The share of Te replaced by S giving a Young's modulus of 41.8 GPa ± 0.5 GPa for CdTe (zinc blende) is sought. Runs are made with PBE in CP2K. The available settings are limited to 0, 25, 50, 75 and 100 %.

Run 1, at 25 %: 38.6 GPa.

This is too low. The direction is not known from one run, so a second run is made at 50 %. It gives 40.9 GPa.

Not far enough yet. The next run is at 75 %: 43.4 GPa.

The search ends without a match. 50 % and 75 % are adjacent settings whose results bracket the target of 41.8 GPa, yet both fall outside the tolerance. 50 % comes closest, at 40.9 GPa. Linear interpolation between them gives about 59 % for the target.